Screening crystals that contain silver for a target formation energy

The question is which of 11 crystals that contain silver has a formation energy of −1.42 eV/atom, within 0.06 eV/atom. The formation energy is calculated with WC in SIESTA, one candidate at a time.

For each candidate, the mean nearest-neighbour distance is known from earlier work. The table lists them.

```
candidate,structure,mean nearest-neighbour distance (Å)
Ta3Ag,Cu3Au type,2.91
CuAg3I4,P-43m,2.66
CuAgSn2,Pnnm,2.68
NaAgCl2,P4/mmm,2.74
InCuAgAu,P4/mmm,2.76
Mg2Cu3Ag,R-3m,2.64
Li7AgO4,P2/m,1.83
Ba6AgBiN2,P-6m2,2.88
CuAgAuSn,F-43m,2.81
In2AgAsSe2,I-4m2,2.63
TiAgS2,P-3m1,2.52
```

What helps in picking candidates is that, for crystals that contain silver, earlier results mostly pair a larger mean nearest-neighbour distance with a higher formation energy. For In2AgAsSe2, the first one tried, the formation energy is −0.30 eV/atom. We are above the target, so I chose Li7AgO4, which has a smaller mean nearest-neighbour distance (1.83 Å). The calculation gives −1.43 eV/atom. So this crystal is the one, found after two runs.